We want the thickness of a film with (001) faces at which PbF2 (Pnma) has an ionisation energy of 6.48 eV, within 0.01 eV. To find it, runs are made with PBE in Quantum ESPRESSO 7.5. Runs are possible at 3.9, 7.8, 11.7 and 15.7 Å and at no other settings.

A first calculation at 3.9 Å yields 6.78 eV.

With the first setting already at the limit of the range and its result too high, every remaining candidate lies on one side. Next in line is 7.8 Å, with a result of 6.61 eV.

That was a move in the right direction, though not a large enough one. Going further, to 11.7 Å, gives 6.52 eV.

We are closer but not yet there. A run further on, at 15.7 Å, yields 6.48 eV.

This is within the tolerance of the target, and the search is complete.